The aim is to find the pressure that brings the lattice parameter a of CoNi2B3 (C2/m) to 7.2338 Å, within 0.0020 Å. Each run is a PBEsol calculation in VASP. For reference, the available settings are 0, 1.5, 3 and 6 GPa, and no others.

A first run is made at 6 GPa. The result is 7.2061 Å.
The current value is too low. From physics, pressure usually shortens the lattice parameters, so the search steps to 3 GPa. This gives 7.2237 Å.
From the last two runs, a linear estimate gives roughly 1.3 GPa. The next run is at 1.5 GPa, the nearest available setting, with a result of 7.2328 Å.
This falls within the tolerance, so the search is complete.